## On finding a specified effective electron mass among single layers

Calculations with PBEsol in FLEUR MaX-R8.1 are used to find, among 12 single layers, one with an effective electron mass of 0.375 mₑ within 0.020 mₑ. Each calculation treats a single candidate. The crystal structures had previously been relaxed with r2SCAN. The band gap of each candidate is known from earlier calculations and is listed in the following table.

| candidate | band gap (eV) |
|---|---|
| GaInSe2 | 1.459 |
| ScGeBiSe4 | 0.963 |
| BaBi2Te4 | 1.047 |
| Al2TeSe | 1.607 |
| CaI2 | 3.839 |
| BN | 4.647 |
| BaSb2Te4 | 0.743 |
| CdBr2 | 3.232 |
| In2TeSe | 1.121 |
| BaIn2Te4 | 0.585 |
| Ga2TeSe | 1.235 |
| PbI2 | 2.445 |

The selection relies on a trend found earlier for single layers: a larger band gap mostly accompanies a larger effective electron mass. Starting with BaIn2Te4, one obtains 0.308 mₑ. The value lies below the target. Choosing a larger band gap, the next candidate is BaBi2Te4 at 1.047 eV, giving 0.108 mₑ. Contrary to expectation, the calculation for BaBi2Te4 moves the result away from the target. The band gap is therefore not decisive by itself. The search is continued. Since the value is too low, the search moves to a larger band gap and takes PbI2 (2.445 eV), which yields 0.266 mₑ. A straight line through the last two results places the target at a band gap of about 3.409 eV. Of the remaining candidates, CdBr2 comes nearest (3.232 eV), and it gives 0.364 mₑ. The crystal thus meets the target of 0.375 mₑ, and no further candidate is examined.